Calculations with LDA in Quantum ESPRESSO 7.5 were used to establish the biaxial strain in the (0001) plane at which WMoSe2S2 (P-6m2) attained a volume per atom of 17.768 Å³, with a tolerance of 0.080 Å³. The grid of settings comprised -3, -1.5, 0, +1.5 and +3 % only.

A first calculation was made at 0 % and gave 18.137 Å³. The result was too high. It is known that stretching a crystal usually gives it more volume. The search therefore moved to -3 %, and this run gave 17.312 Å³. The straight line through the previous two runs crossed the target at about -1.3 %. At -1.5 %, the setting nearest to this, the value was 17.720 Å³. The result met the target of 17.768 Å³ within the tolerance, so no further runs were made.